Using UPET 0.3.1 with PET-OMat-S, we look for the biaxial strain in the (110) plane at which the density of Cu2ZnSnS4 (I-42m) comes to 4.406 g/cm³, to within 0.006 g/cm³. Runs are possible only at 0, +0.75, +1.5 and +2.25 %.

Starting at 0 % yields 4.487 g/cm³. The value so far is too high. Since stretching a crystal usually lowers its density, the next run moves to +0.75 %, which gives 4.445 g/cm³. By a linear estimate, the target lies at about +1.45 %. Running at the nearest setting, +1.5 %, yields 4.403 g/cm³. The target of 4.406 g/cm³ is met within the tolerance, and the search is complete after three runs.

Below, the runs appear in the sequence in which they were carried out.

| strain (%) | density (g/cm³) |
|---|---|
| 0 | 4.487 |
| 0.75 | 4.445 |
| 1.5 | 4.403 |